At which share of S replaced by Te does the longitudinal speed of sound of Li3NbS4 (P-43m) reach 3.283 km/s, within 0.060 km/s? PBEsol calculations in VASP 6.6.1 answer this. The set of possible settings consists of 0, 25, 50 and 75 % and nothing in between.

A first run at 75 % returns 2.139 km/s. Since the first run sits at the end of the range and falls short, the next step goes the only way left. We try 25 % and obtain 2.751 km/s.

We continue in the same direction to 0 % and get 3.292 km/s. This matches the target 3.283 km/s within the tolerance, so no further run is needed. The search uses three runs. Interpolating between the runs, exactly 3.283 km/s would occur at about 0.4 %.

The following table collects the runs in the sequence in which they are carried out.

```
share replaced (%),longitudinal speed of sound (km/s)
75,2.139
25,2.751
0,3.292
```